The target is a shortest interatomic distance of 2.48 Å for CoCl2 (CdI2 type), with a tolerance of 0.01 Å. The setting varied is the biaxial strain in the plane normal to [001]. Each run uses r2SCAN+rVV10 in the unnamed plane-wave code. Only the settings -4.03, -2.45, 0, +0.99, +2.32 and +4.43 % were available for the runs.

A first calculation at 0 % returns 2.43 Å.
The value obtained so far is too low. Since stretching a crystal usually moves its atoms apart, the search moves to +2.32 %. This run gives 2.45 Å.
A linear estimate from the last two points puts the target near +5.80 %. We run at +4.43 %, the closest setting available. The result is 2.47 Å.
The result is within the tolerance. No further runs are needed.

The table below lists all runs described above, in the order in which they were made.

```
strain (%)  shortest distance (Å)
0                            2.43
2.32                         2.45
4.43                         2.47
```